Which of 12 crystals that contain phosphorus has an effective electron mass of 0.612 mₑ, within 0.020 mₑ? The effective electron mass is calculated for one candidate at a time, with PBE in CP2K 2026.2. These calculations start from structures relaxed with a different method, LDA. Earlier calculations report the band gap for all candidates. The values are collected in the following table.

| candidate | structure | band gap (eV) |
|---|---|---|
| Ga2AsP | Pm | 1.2 |
| Al2Ga2In3P7 | R3m | 1.1 |
| In2BAsP2 | Imm2 | 0.3 |
| GaIn2AsP2 | Imm2 | 0.7 |
| Al5SbAs3P | R3m | 0.4 |
| Cs2Zn2B2As3PO16 | P1 | 3.9 |
| CsZnBAsPO8 | P1 | 4.1 |
| LuZn3As2P | P-6m2 | 0.8 |
| AlIn2AsP2 | Imm2 | 1.2 |
| LaPO4 | Cmcm | 4.2 |
| GaIn5P6 | Pm | 0.8 |
| Cs2Zn2B2AsP3O16 | P1 | 4.5 |

Among crystals that contain phosphorus, a larger band gap mostly goes with a larger effective electron mass. This follows from earlier results and guides the search.

1. We start with GaIn2AsP2, which gives 0.052 mₑ.
2. Since the value is too low, we move to a larger band gap. The candidate is CsZnBAsPO8 (4.1 eV), which gives 0.653 mₑ.
3. By a linear estimate, the target needs a band gap of about 3.9 eV. Among the remaining crystals, Cs2Zn2B2As3PO16 is closest at 3.9 eV. Its result is 0.593 mₑ.

This crystal meets the target. The search took three runs.